## Finding a crystal with a chosen elastic constant C12 among crystals that contain tin

Which of 13 crystals that contain tin had an elastic constant C12 of 62 GPa, within 4 GPa? To find out, we calculated the elastic constant C12 of one candidate at a time, using MACE-MPA-0 in MACE.

Before starting, we collected the formation energy of every candidate from earlier calculations, as shown in the following table.

```
candidate            formation energy (eV/atom)
ZrHfSnO6 (P3m1)                          -2.900
Li2CdSi2Sn (R3m)                         -0.072
SnO2 (P4_2/mnm)                          -1.825
TiSnN2 (R-3m)                            -0.428
CuAgPdSn (F-43m)                         -0.139
NiAuSn2 (P-31m)                          -0.173
Zn2Cd2GeSn3O12 (R3)                      -1.614
Sr3SnO (Pm-3m)                           -1.566
CoAg2Sn (F-43m)                           0.210
Mg2TiSnO6 (R3)                           -2.646
SiSnSb2 (P4/mmm)                          0.316
BaZrHfSnO6 (R3m)                         -3.040
ZrCo2Sn (Heusler)                        -0.371
```

Our choice was guided by earlier results for crystals that contain tin. In those, a higher formation energy had mostly come with a lower elastic constant C12.

We began with TiSnN2 and obtained an elastic constant C12 of 88 GPa. This was too high, so next we chose a crystal with a higher formation energy: SiSnSb2, whose formation energy is 0.316 eV/atom. It gave 63 GPa. The value lay within the tolerance, so this crystal was the one, and the search was complete after two runs.